Search among crystals that contain silicon for a given minimum direct gap

Target: minimum direct gap of 3.2 eV, within 0.2 eV, among 13 crystals that contain silicon. Method HSE06@PBE, program GPAW 26.7.0, one candidate per run. Prior to these calculations, all structures had been relaxed with r2SCAN.

Already available for all candidates is the mean atomic mass:

```
candidate    structure  mean atomic mass (u)
Mg2SiO4          P-3m1                    20
CsRbSiI5Br        Imm2                   107
Si2Ge             Imm2                    43
ZnInSiN3            Cc                    42
SiGeO4            Fmmm                    27
SiGe              Imm2                    50
ZrHfSi2O8         Imm2                    38
SnSiO4            P321                    35
SiGe        I2_12_12_1                    50
SnSiO4           P-6m2                    35
BeSiN2            P3m1                    16
SiGe3O8           C2/m                    31
Rb2PtSi2         P-3m1                    84
```

Previous results show that, for crystals that contain silicon, the mean atomic masses and minimum direct gaps mostly move in opposite directions: a higher mean atomic mass goes with a smaller minimum direct gap. The choice was made accordingly.

For SiGe3O8, taken first, the minimum direct gap is found to be 4.3 eV. To bring the value down, Si2Ge is calculated (mean atomic mass 43 u, higher): 1.6 eV. Since the result is too low, SnSiO4 (P321) follows, its mean atomic mass being lower at 35 u. It gives 4.1 eV. From a straight line through the latest two points, a mean atomic mass of about 38 u is expected. ZrHfSi2O8 (38 u) is calculated next: 5.1 eV. The result for ZrHfSi2O8 moved away from the target, against the rule of thumb. The mean atomic mass is therefore not all that counts. The search is continued. Since the result is too high, ZnInSiN3 follows, its mean atomic mass being higher at 42 u. It gives 3.2 eV. This matches the target within the tolerance, and the search ends with this crystal.